Using SevenNet-0 in SevenNet 0.13.0, we go through 10 crystals of space group Pm-3 one at a time, looking for a lattice parameter a of 5.16 Å within 0.03 Å. For each candidate we already know the mean atomic mass, shown in the table below.

```
candidate  mean atomic mass (u)
Ta6SiGe                  148.30
AlPtMo6                   99.72
V6SnPb                    78.95
Zr6ZnCu                   84.53
Nb6CoRh                   89.91
Ta6AuSb                  175.55
V6SiGe                    50.80
Zr6ZnCo                   83.96
Nb6GaSn                   93.23
V6GaGe                    56.00
```

The choice is guided by earlier results for crystals of space group Pm-3, in which those with a higher mean atomic mass mostly have a larger lattice parameter a. We begin with V6GaGe, which gives 4.78 Å. Below the target, so we choose AlPtMo6, whose mean atomic mass of 99.72 u is higher, and obtain 5.00 Å. Too low, so we move to a higher mean atomic mass and try Ta6SiGe (148.30 u), which gives 5.15 Å. That matches 5.16 Å within the tolerance, so this crystal is our answer.